Identifying a crystal with a specified degree of spin polarisation near the Fermi level among crystals that contain aluminium

The task is to identify, among 10 crystals that contain aluminium, one with a degree of spin polarisation near the Fermi level of 26.51 % within 4.00 %. Calculations with LDA in CP2K 2026.2 are carried out for one candidate at a time.

The volume per atom of each candidate is known from earlier calculations and is listed below.

| candidate | structure | volume per atom (Å³) |
|---|---|---|
| CrAlF5 | Immm | 11.39 |
| Cr2AlCuSe6 | R3 | 18.59 |
| TiAlO3 | R3c | 9.20 |
| Al2CoAg | P4/mmm | 13.22 |
| AlCo | R-3m | 11.51 |
| Al2Mo | antifluorite | 17.60 |
| Al2Co | CdI2 type | 12.83 |
| MnAl | CsCl type | 11.85 |
| Al2Co | P-3m1 | 12.83 |
| Cr2AlCuTe6 | R3 | 23.41 |

Earlier results for crystals that contain aluminium show that those with a larger volume per atom mostly have a lower degree of spin polarisation near the Fermi level, and this guides the choice of candidates. The search started from CrAlF5, for which the calculated degree of spin polarisation near the Fermi level is 100.00 %. The last result is too high, so a crystal with a larger volume per atom was taken next: Cr2AlCuSe6, with a volume per atom of 18.59 Å³. It gave 53.20 %. A linear estimate from the last two results suggests a volume per atom of roughly 22.70 Å³. The closest remaining candidate is Cr2AlCuTe6, with 23.41 Å³, whose calculation yielded 28.18 %. This crystal meets the requirement, and the search is accordingly closed.